Which of 10 crystals of three elements has a Fermi velocity of 8.17 ×10⁵ m/s, within 0.20 ×10⁵ m/s? Candidates are run in turn with AM05 in Quantum ESPRESSO 7.5.

Earlier calculations give the following values of volume per atom for the candidates.

```
candidate              volume per atom (Å³)
Al2CuPt (P-3m1)                        15.8
TiPtSi2 (Pmmm)                         13.8
Na2HgSn (F-43m)                        23.8
ZnHgP (half-Heusler)                   20.0
NbWMo2 (P4/mmm)                        15.8
NbRuMo2 (P4/mmm)                       15.3
YInAu2 (Heusler)                       20.4
Al2CuPd (P-3m1)                        15.6
ZnHgAs (half-Heusler)                  21.9
HfMoN2 (P-6m2)                         10.7
```

For crystals of three elements, earlier results link a larger volume per atom to a mostly higher Fermi velocity. The next candidate is chosen on that basis.

1. Run 1: Al2CuPt, 8.63 ×10⁵ m/s.
2. This is too high, so a crystal with a smaller volume per atom is next: NbRuMo2, with 15.3 Å³. It gives 3.85 ×10⁵ m/s.
3. Too low. Moving to a larger volume per atom, Al2CuPd (15.6 Å³) is calculated and yields 8.21 ×10⁵ m/s.

That matches the target of 8.17 ×10⁵ m/s, so this crystal is the one sought. The search is complete after three runs.